### Pressure needed for a target Fermi velocity in Mo (bcc)

The pressure giving Mo (bcc) a Fermi velocity of 8.195 ×10⁵ m/s (within 0.010 ×10⁵ m/s) is sought. Each run uses PBEsol in Quantum ESPRESSO. Runs are available only at 0, 2, 4, 6 and 8 GPa.

The first calculation, at 8 GPa, gives 8.290 ×10⁵ m/s. Result of the first run is above the target. That run already sat at the limit of the range, so the search can only move one way. 6 GPa gives 8.241 ×10⁵ m/s.

From a linear fit to the last two runs, target near 4.1 GPa. Closest setting 4 GPa gives 8.189 ×10⁵ m/s. The result is close enough to 8.195 ×10⁵ m/s. Search ends.